We look for a crystal among 13 crystals that contain niobium with a density of 9.3 g/cm³. A result within 0.3 g/cm³ counts. Each candidate is calculated on its own with r2SCAN in the unnamed code.

We already know the mean atomic mass for all candidates. The table shows these values.

```
candidate,structure,mean atomic mass (u)
NbAl5,P-3m1,38.0
MgNb2Pb3O9,P-3m1,65.0
NbMo,P4/mmm,94.4
YScTaNbO8,P2,44.6
Ta4NbMo,C2/m,152.1
TiNbSi4,Amm2,42.2
Ti2NbAl5Co4,Pm,46.6
Ba2NbBiO6,Amm2,67.3
NbWSi4,C2/m,64.8
Zr3HfNb4N8,P-6m2,58.5
Ta2Nb3,R-3m,128.1
Ba2NbBiO6,P4/mmm,67.3
NbGaO4,Cmmm,37.8
```

I used a trend from earlier results for crystals that contain niobium. In these, a higher mean atomic mass mostly comes with a higher density.

1. The first candidate is NbAl5. Its density comes out as 3.8 g/cm³.
2. The value is too low, so the next crystal needs a higher mean atomic mass. We try NbMo (94.4 u) and get 9.4 g/cm³.

This result is within the tolerance, so the search is over. This is the crystal we wanted.